Finding the biaxial strain in the (100) plane that gives Rb2AgSb (Cmcm) a set density

The biaxial strain in the (100) plane is sought at which the density of Rb2AgSb (Cmcm) comes to 4.580 g/cm³ (tolerance 0.010 g/cm³). Method: PBEsol in VASP 6.6.1. The search is restricted to the settings -0.8, 0, +0.8 and +1.6 %.

A first run at +1.6 % yields 4.430 g/cm³. Stretching a crystal usually lowers its density. With the value too low, the search moves to 0 %, which gives 4.544 g/cm³. The last two runs, joined by a straight line, point to about -0.51 %. At -0.8 %, the closest available, the result is 4.600 g/cm³. The target 4.580 g/cm³ lies between the results for -0.8 % and 0 %, but neither is within the tolerance. Closest is -0.8 %, with 4.600 g/cm³. A straight line between the two reaches the target at about -0.51 %.